The search concerns 8 crystals that contain vanadium. The aim is to find one with a net spin moment per atom of 0.130 μB ± 0.006 μB, calculating the candidates one at a time with LDA in GPAW 26.7.0. The crystal structures were relaxed beforehand with r2SCAN+D3(BJ). The table lists the density of states near the Fermi level of each candidate, taken from earlier calculations.

| candidate | DOS within 0.2 eV of the Fermi level (states/eV per atom) |
|---|---|
| VP2S6 (R3) | 0.59 |
| VSe2 (CdI2 type) | 0.81 |
| VSnSe2S2 (P3m1) | 0.40 |
| VClO (Pmmn) | 0.98 |
| VPt2Te3Se3 (P3m1) | 0.45 |
| VSnSe4 (P2/m) | 0.64 |
| VSnSe2S2 (Pm) | 0.50 |
| VPtTe4 (P2/m) | 0.67 |

The choice is guided by earlier results for crystals that contain vanadium. In these, a higher density of states near the Fermi level mostly accompanies a larger net spin moment per atom. For the first candidate, VSnSe2S2 (Pm), the calculated net spin moment per atom is 0.112 μB. The value lies below the target. Next comes VP2S6, which has a higher density of states near the Fermi level, namely 0.59 states/eV per atom, and gives 0.111 μB. The rule of thumb fails for VP2S6, whose result moved away from the target. The density of states near the Fermi level is therefore only a partial guide, and the search continues. Since the value is too low, the search moves to a higher density of states near the Fermi level. VSnSe4, with 0.64 states/eV per atom, gives 0.133 μB. The result matches the target of 0.130 μB within the tolerance. This crystal is the one looked for.